## Finding a set defect formation energy among lead vacancies

Question: which of 9 lead vacancies has a defect formation energy of 2.22 eV, within 0.10 eV? The defect formation energy is calculated with PBE in CP2K, one candidate at a time. Earlier calculations give the outward shift of the neighbours of each candidate:

| candidate | crystal structure | defect | mean outward shift of neighbours (Å) |
|---|---|---|---|
| MgPb3Se4 | R-3m | Pb vacancy (site 2 of 2), cell of 31 atoms | 0.05 |
| ZrTiPb2O6 | Pmm2 | Pb vacancy, cell of 29 atoms | 0.22 |
| Pd2PbAs2 | P4/nmm | Pb vacancy, cell of 29 atoms | −0.02 |
| CrPb2O5 | C2/m | Pb vacancy (3-fold site), cell of 31 atoms | 0.45 |
| Pb3TeSeS | P3m1 | Pb vacancy (next to 3 S and 3 Se), cell of 23 atoms | 0.17 |
| WMoPb2O8 | I-4 | Pb vacancy (site 2 of 2), cell of 23 atoms | 0.25 |
| ZrTi2Pb3O9 | Pmm2 | Pb vacancy (site 2 of 2), cell of 29 atoms | 0.16 |
| Li3Pb | Fm-3m | Pb vacancy, cell of 31 atoms | 0.03 |
| Ti2SnPb3O9 | Pm | Pb vacancy (site 3 of 3), cell of 29 atoms | 0.22 |

In earlier data on lead vacancies, candidates whose outward shift of the neighbours is larger mostly also have a defect formation energy that is higher. The next pick relies on this.

1. First candidate: the Pb vacancy in Ti2SnPb3O9, with 3.91 eV.
2. This is too high. The next candidate is the Pb vacancy in MgPb3Se4, whose outward shift of the neighbours is smaller, at 0.05 Å. It gives 2.14 eV.

That matches 2.22 eV. Search done after two runs.